# Finding the share of Ga replaced by Al that gives GaSb (zinc blende) a chosen volume per atom

The aim of this experiment is to find the share of Ga replaced by Al at which GaSb (zinc blende) has a volume per atom of 28.74 Å³, with a tolerance of 0.03 Å³. The runs use PET-OMAD-S in UPET. Calculations are available only at the following settings: 0, 25, 50, 75 and 100 %.

We begin at 0 %, which yields 28.51 Å³. At the outer end of the range, the first run fell short of the target. This leaves one direction open, and the protocol continues with 25 %. The value obtained there is 28.67 Å³. The change was in the right sense but too small. A run further along, at 50 %, returns 28.83 Å³. The target of 28.74 Å³ is bracketed by the neighbouring settings 25 % and 50 %, but it is reached by neither of them within the tolerance. The smaller deviation belongs to 25 %, with 28.67 Å³. Drawing a straight line between the two results, the target would lie at about 36 %.

To close the protocol, the runs are listed below in the same order in which they were made.

\begin{tabular}{lr}
\hline
share replaced (\%) & volume per atom (Å³) \\
\hline
0 & 28.51 \\
25 & 28.67 \\
50 & 28.83 \\
\hline
\end{tabular}